Which share of Si replaced by Ge puts the band gap of SiO2 (P6_3/mmc) at 4.253 eV, allowing 0.100 eV either way? Runs with PBE in VASP provide the answer. The calculations could be run only at 0, 25, 50, 75 and 100 %.

A first run at 75 % returns 3.178 eV. The value is too low. One run cannot tell us the direction, so we try 50 % next. The result is 4.065 eV. The change went the right way without arriving. So the next run moves on to 25 %. It returns 4.593 eV. The two neighbouring settings 25 % and 50 % enclose the target of 4.253 eV. Yet neither result lands within the tolerance. There is no setting in between to try. The best available is 50 %, at 4.065 eV. A linear estimate places the target near 41 %.